## Searching among crystals of three elements for a chosen minimum direct gap

The task is to find which of 14 crystals of three elements has a minimum direct gap of 2.5 eV, give or take 0.1 eV. Each candidate is calculated in turn with PBE, using VASP. We already know the mean atomic mass of all candidates. The table lists it.

| candidate | mean atomic mass (u) |
|---|---|
| Mg5ZnO6 (P31m) | 23.6 |
| Li2AgBr3 (C2/m) | 60.2 |
| Zn4CdS5 (R3m) | 53.4 |
| CeSO (half-Heusler) | 62.7 |
| YAlO3 (P3m1) | 32.8 |
| SrCaF4 (R-3m) | 33.9 |
| WMoO6 (P4/n) | 47.0 |
| Al3InP4 (Amm2) | 40.0 |
| NaBiO2 (C2/c) | 66.0 |
| Li2SnO3 (C2/c) | 30.1 |
| Sc5InN6 (R32) | 35.3 |
| Al5Sb2As3 (C2) | 60.3 |
| NaLiBr2 (P4/mmm) | 47.4 |
| BaLi2Si4 (Ima2) | 37.6 |

Earlier results for crystals of three elements show that those with a higher mean atomic mass mostly have a smaller minimum direct gap. This trend guides the choice among the candidates.

First in line is BaLi2Si4, with a result of 1.0 eV. To bring the value up toward the target, we take Mg5ZnO6, with a lower mean atomic mass of 23.6 u. Its result is 2.9 eV. Following a straight line through the latest pair of results gives a mean atomic mass of about 26.5 u. At 30.1 u, Li2SnO3 is the closest candidate left, and it gives 2.6 eV. That result lies within the tolerance, which makes this crystal the one being sought. The search ends after three runs.